We want the pressure that brings the density of Si3N4 (P6_3/m) to 3.27 g/cm³, to within 0.01 g/cm³. Calculations with r2SCAN in the unnamed code are used to find it. In this workflow the setting can take the values 0, 3, 6 and 9 GPa and nothing in between.

The search begins with a run at 0 GPa, which gives 3.20 g/cm³. The current value is too low. Since pressure raises the density, the next setting has to lie on the side that corrects this, which is 6 GPa. It gives 3.27 g/cm³. The result is within the tolerance, which ends the search.